The aim is a strain normal to the plane of -1.5 % for Ni2Cu3 (C2/m), within 0.2 %, and the setting to vary is the biaxial strain in the (001) plane. Each run is an EAM calculation in LAMMPS. Runs are possible at -2, -1, +1 and +2 %, and at no other settings.

The first run, at -2 %, gives 2.2 %. The value so far is too high. Since a crystal that is stretched in a plane usually gets thinner across it, I move to +1 %, which gives -1.0 %. The last step went the right way but not far enough, so I go on to +2 %. This gives -2.1 %. No available setting works here. The target of -1.5 % falls between the results of the neighbours +1 % and +2 %, and neither is within the tolerance. The closest is +1 % at -1.0 %. Interpolating linearly, I would expect the target at roughly +1.5 %.